Using ABINIT with PBE, we vary the pressure for MoP (WC type) until its Fermi velocity comes to 6.320 ×10⁵ m/s, within 0.020 ×10⁵ m/s. We can run the calculation at 0, 2, 4, 6 and 8 GPa, but not at any other setting.

Starting from 0 GPa, the calculation returns 5.949 ×10⁵ m/s. Run one was made at the edge of the available settings. Its value was too low, which leaves settings on one side only. Setting 4 GPa comes next and gives 6.137 ×10⁵ m/s. From the last two runs, a linear estimate gives 7.9 GPa. At 8 GPa, the closest available setting, the result is 6.308 ×10⁵ m/s. This is within the tolerance, so the search stops here.